Search over thickness of a film with (0001) faces for a target band gap in LiNbO3 (R-3)

For LiNbO3 (R-3), we look for the thickness of a film with (0001) faces that gives a band gap of 4.074 eV within 0.006 eV, using LDA calculations in VASP. Runs are possible only at 4.6, 9.2, 13.9 and 18.5 Å, and the search therefore stays within this set.

We start at 18.5 Å and obtain 3.953 eV. The first run uses the outermost setting and returns a value that is too low, so every remaining candidate lies on one side of it. The next run uses 13.9 Å and gives 3.955 eV. Not far enough yet. The next run goes on to 9.2 Å and returns 4.013 eV. The value moves toward the target but falls short, so we go further, to 4.6 Å, and obtain 4.074 eV. The result meets the target of 4.074 eV within the tolerance, so the search stops here.